### Finding the share of Zr replaced by Hf that gives Zr2SiC (Pmc2_1) a wanted density

We determine the share of Zr replaced by Hf for which the density of Zr2SiC (Pmc2_1) equals 6.41 g/cm³ within 0.30 g/cm³, and we do so by running MACE-MPA-0 calculations in MACE 0.3.16. Only the settings 0, 25, 50, 75 and 100 % are open to us for calculations.

At 100 %, our first run yields 11.61 g/cm³. I start at one end of the range, and the result is too high. This leaves settings on one side only. With 75 %, the value becomes 10.24 g/cm³. Drawing a straight line through the last two results, we place the target at about 5 %. At 0 %, the nearest setting we can use, the result is 6.29 g/cm³. This meets the target of 6.41 g/cm³ within the tolerance, and the search finishes after three runs.